# Searching crystals of three elements for a crystal with the minimum direct gap I need

Among 10 crystals of three elements, I looked for one with a minimum direct gap of 2.72 eV (within 0.03 eV), calculating the candidates one after another with PBE0@PBE in GPAW. Before these calculations, all structures had been relaxed with PBE+D3(BJ). The table below gives the mean atomic mass of each candidate, which is already available.

<table>
<tr><th>candidate</th><th>structure</th><th>mean atomic mass (u)</th></tr>
<tr><td>Ga3TeSe2</td><td>Cm</td><td>82.45</td></tr>
<tr><td>HfSeS</td><td>Cm</td><td>96.51</td></tr>
<tr><td>Hf4Se7S</td><td>Cm</td><td>108.23</td></tr>
<tr><td>InBiSe3</td><td>P2_1/m</td><td>112.14</td></tr>
<tr><td>NbI2O</td><td>C2</td><td>90.68</td></tr>
<tr><td>MgIn2Se4</td><td>spinel</td><td>81.40</td></tr>
<tr><td>Mo2Se3S</td><td>C2/m</td><td>76.81</td></tr>
<tr><td>Ga2SeS</td><td>P-3m1</td><td>62.62</td></tr>
<tr><td>WMoTe4</td><td>Cm</td><td>131.70</td></tr>
<tr><td>CdSnO2</td><td>P2_1/m</td><td>65.78</td></tr>
</table>

Among crystals of three elements, earlier results indicate that a higher mean atomic mass usually goes with a smaller minimum direct gap. That trend is used to guide the search. First up is MgIn2Se4, with a result of 2.42 eV. The value falls short, so the next choice is CdSnO2, whose mean atomic mass of 65.78 u is lower. Its result is 2.22 eV. For CdSnO2 the value went the wrong way despite the rule of thumb, which shows that the mean atomic mass alone does not decide the outcome. Even so, the search goes on. Being too low, this calls for a candidate with a mean atomic mass that is lower. Ga2SeS, at 62.62 u, gives 2.72 eV. This is the one we were after, which ends the search after three runs.